We searched among 9 crystals that contain rubidium for one with a band gap of 1.407 eV, within 0.100 eV, calculating the band gap with PBEsol in PySCF 2.15.1 for one candidate at a time. The geometries underlying these results were relaxed with r2SCAN in a preceding step. The table below gives the known mean atomic mass for every candidate.

| candidate | structure | mean atomic mass (u) |
|---|---|---|
| Rb2PtI6 | Fm-3m | 125.27 |
| CsRbPt3S4 | Cmcm | 103.54 |
| RbTaO3 | cubic perovskite | 62.88 |
| RbBr | rock salt | 82.69 |
| Rb2AgI3 | P-3m1 | 109.92 |
| Rb2Se | antifluorite | 83.30 |
| Rb2Te | antifluorite | 99.51 |
| RbCl | rock salt | 60.46 |
| Rb2O | antifluorite | 62.31 |

For crystals that contain rubidium, a higher mean atomic mass has mostly been found alongside a smaller band gap in earlier results, which informed the order in which candidates were examined.

We began with Rb2Se, for which the calculation yields 1.839 eV. The value exceeds the target, and we therefore selected Rb2Te, whose mean atomic mass of 99.51 u is higher. Its calculation gives 1.816 eV. As the value lies above the target, the search continued with CsRbPt3S4, which has a higher mean atomic mass of 103.54 u and gives 1.422 eV. With agreement within the tolerance, this crystal is the one sought, found after three runs.